At what biaxial strain in its plane does the film height of PbBr2 (single layer) reach 3.31 Å, to within 0.01 Å? This is answered with a series of PBEsol calculations in GPAW. No intermediate settings are available, as runs are limited to 0, +1.2, +2.4 and +4.8 %.

At +1.2 %, the initial run yields 3.27 Å. This is too low, and one run does not show which way to go, so a second run is made at +4.8 %. It gives 3.07 Å.

Drawing a straight line through the two most recent points suggests about +0.5 %. The closest setting that can be used is 0 %, yielding 3.34 Å. The workflow reports no suitable setting. The target, 3.31 Å, falls between the results of the adjacent settings 0 % and +1.2 %, and neither is within the tolerance. 0 % is the closer, giving 3.34 Å. A linear estimate puts the crossing at about +0.5 %.

A complete list of the runs, in chronological order, is given below.

<table>
<tr><th>strain (%)</th><th>height (Å)</th></tr>
<tr><td>1.2</td><td>3.27</td></tr>
<tr><td>4.8</td><td>3.07</td></tr>
<tr><td>0</td><td>3.34</td></tr>
</table>